# Using strain along [001] under uniaxial stress to adjust the mean nearest-neighbour distance of In2O3 (Pbcn)

Our task is to find the strain along [001] under uniaxial stress that brings the mean nearest-neighbour distance of In2O3 (Pbcn) to 2.1369 Å, within 0.0010 Å. Each trial is a calculation with PBEsol, run in VASP 6.6.1. The choice is restricted. Runs are possible at -3.6, -2.4, -1.2 and 0 %, and not at values in between.

Our first run is at 0 %. It yields 2.1460 Å.

Here the result is too high. Since stretching a crystal usually moves its atoms apart, we can tell where to look rather than guess. The next run uses -2.4 %, and it yields 2.1347 Å.

The target lies between the results at -2.4 % and at 0 %. So the next run is at -1.2 %, between the two. It gives 2.1402 Å.

We have now tried -2.4 % and -1.2 %, which sit next to each other among the settings. Their results lie on either side of 2.1369 Å, but neither is close enough. The best we can report is -2.4 %, with 2.1347 Å. A straight line between the two points meets the target at roughly -1.9 %.